Which strain along [0001] under uniaxial stress brings the mean nearest-neighbour distance of HfN (NiAs type) to 2.261 Å, within 0.001 Å, was established by successive r2SCAN calculations with the unnamed code. Calculations are available only at -2.25, -1.5, -0.75 and 0 %, so the search is confined to these settings.

A first run at -1.5 % produces 2.258 Å.

Because stretching a crystal usually moves its atoms apart, a result that is too low points to the side of the range where 0 % lies, and the run at that setting gave 2.266 Å.

Drawing a straight line through the last two points suggests a setting of about -0.94 %. The calculation at -0.75 %, the nearest possible value, gives 2.262 Å.

That result falls within the tolerance, which brought the search to an end.